# Locating the strain along [010] under uniaxial stress at which HfO2 (Pca2_1) attains a prescribed density

We ask what strain along [010] under uniaxial stress brings the density of HfO2 (Pca2_1) to 10.68 g/cm³, allowing a deviation of 0.01 g/cm³. The answer is sought through calculations with r2SCAN in VASP. Only the settings -3, -2, -1 and 0 % are open to calculation, which means that the value in question has to be located within this fixed set.

The first run, at 0 %, gives 10.61 g/cm³. It is known that stretching a crystal usually lowers its density. With the current value too low, this fixes the side on which the search must continue, and the run with -2 % returned 10.71 g/cm³. A straight line through the last two runs reaches the target at about -1.4 %. The nearest available setting is -1 %, which gives 10.66 g/cm³. Between -2 % and -1 % there is no further setting to try, and neither of them brings the result within the tolerance of the target. The closest approach is that of -1 %, which gives 10.66 g/cm³. If the result varied linearly between the two, it would reach 10.68 g/cm³ at about -1.4 %.